## Pressure as a means to set the change in volume per atom of MgSnO2 (P4mm)

The aim here is to find the pressure that gives MgSnO2 (P4mm) a change in volume per atom of -12.4 %, within 0.5 %. All runs use LDA, in VASP. Runs are available only at 2, 4, 6 and 8 GPa.

The first setting is 8 GPa. It gives -18.5 %. The opening run used the extreme setting at one end. Its result was too low. So the search moves inward to 4 GPa. This gives -12.4 %. That is within the tolerance, so no further run is needed.